We seek the biaxial strain in the (0001) plane that brings the volume per atom of ZrHfTe2Se2 (P-3m1) to 29.09 Å³. The tolerance is 0.09 Å³. Calculations use r2SCAN+D3(BJ) in GPAW. Calculations are available only at -1.5, 0, +1.5 and +3 %.

A first run at 0 % yields 27.82 Å³. The value so far is too low. Since stretching a crystal usually gives it more volume, the next run uses +1.5 %. It gives 28.43 Å³.

A straight line through the last two points meets the target near +3.1 %. We take +3 %, the nearest setting, which gives 29.06 Å³. It matches the target of 29.09 Å³ within the tolerance. No further runs are needed.